For ScTlS2 (P6_3/mmc), the question is at which biaxial strain in the (10-10) plane the density reaches 5.44 g/cm³, within 0.01 g/cm³. Calculations with PET-OMat-S in UPET 0.3.1 answer it one run at a time. It helps to keep in mind that the calculations cover just -1.2, 0, +1.2 and +2.4 %, and nothing beyond these settings.

A first calculation at 0 % yields 5.53 g/cm³.

It is known that stretching a crystal usually lowers its density. Because the result obtained so far is too high, the next run uses +1.2 %, and it yields 5.44 g/cm³. The target of 5.44 g/cm³ has now been reached closely enough, and the search finishes after two runs.